The goal is a defect formation energy of 0.7 eV, within 0.1 eV, among 9 point defects in crystals that contain selenium. Each candidate is calculated in turn, using PET-OMat-S in UPET.

For each candidate, the maximum shift of a host atom from earlier calculations is as follows.

```
candidate	crystal structure	defect	max. shift of a host atom (Å)
Cd5Se2S3	R3m	S interstitial, cell of 31 atoms	1.07
Zn4TeSe3	P-43m	Se vacancy, cell of 31 atoms	0.75
Zn4CdSe5	R3m	Cd-on-Zn antisite (site 2 of 4), cell of 30 atoms	0.16
MgIn4CdSe8	F-43m	Se vacancy (next to 1 Cd and 3 In), cell of 27 atoms	1.79
Pb5Te2Se3	R-3m	Cu interstitial, cell of 31 atoms	0.23
Hg2SeS	P3m1	Hg vacancy (next to 1 S and 3 Se), cell of 35 atoms	0.28
InAgSe2	I-42d	In-on-Ag antisite, cell of 32 atoms	0.10
Cd2TeSe	P-4m2	Se vacancy, cell of 31 atoms	0.77
Pd2TeSe3	P2_1	Pd-on-Te antisite, cell of 24 atoms	1.01
```

Guiding the search is a trend seen earlier in point defects in crystals that contain selenium, whose members with a larger maximum shift of a host atom mostly show a higher defect formation energy.

The first candidate is the Se vacancy in Cd2TeSe, with a defect formation energy of 2.5 eV. Above target, so we choose a smaller maximum shift of a host atom. The In-on-Ag antisite in InAgSe2 (0.10 Å) gives 0.3 eV. A straight line through the last two results puts the target at a maximum shift of a host atom of about 0.22 Å. Of the candidates left, the Cu interstitial in Pb5Te2Se3 comes nearest with 0.23 Å, and it gives 0.7 eV. That matches the target of 0.7 eV, and the search among crystals stops here.